Which of 11 crystals that contain tin has a volume per atom of 29.7 Å³, within 0.7 Å³? Candidates are calculated one by one, using TPSS in VASP 6.6.1. The mean atomic mass of each candidate is already known and is listed below.

| candidate | structure | mean atomic mass (u) |
|---|---|---|
| SnO2 | Fd-3m | 50.24 |
| BaCaSn2O6 | Amm2 | 51.08 |
| GeSnO4 | I4_1md | 42.56 |
| AuSn2 | I4/mmm | 144.80 |
| Sr2HfSnO6 | I4/m | 56.84 |
| BaPtSn | P-6m2 | 150.37 |
| SrLiSn | P6_3/mmc | 71.09 |
| SnC3 | P-4m2 | 38.69 |
| BaSn2PbO6 | Pmm2 | 67.79 |
| InSnTe2 | P4/mmm | 122.18 |
| SnSe | rock salt | 98.84 |

In crystals that contain tin, earlier calculations show the volume per atom tending to be larger when the mean atomic mass is higher. Candidates are chosen with this in mind.

1. Starting with SnSe, the volume per atom comes out at 27.5 Å³.
2. The value falls short of the target. We therefore moved to AuSn2, whose mean atomic mass is higher at 144.80 u, and obtained 23.4 Å³.
3. The result for AuSn2 does not follow the trend with mean atomic mass, so the mean atomic mass is clearly not all that counts. Next comes BaPtSn, chosen for its higher mean atomic mass of 150.37 u because the last result was too low, and it yields 29.6 Å³.

That matches the target of 29.7 Å³, so this is the crystal being looked for.